At which strain along [11-20] under uniaxial stress does the maximum zone-centre phonon frequency without LO shift of WO3 (P6/mmm) reach 1031.7 cm⁻¹, within 3.0 cm⁻¹? Calculations with PBEsol in the unnamed plane-wave code answer this. The possible settings are -2.4, -1.2, 0, +1.2 and +2.4 %. Values between them were not calculated.

At 0 %, the first result is 970.3 cm⁻¹. This is too low. One run does not show which way to go. A second run is made at +2.4 %. It gives 962.4 cm⁻¹.

The value moved away from the target. So -1.2 %, in the other direction, is tried next. It gives 1001.0 cm⁻¹. The value moved toward the target but did not reach it. So -2.4 % is tried next. It gives 1031.1 cm⁻¹. This is within the tolerance, and the search ended.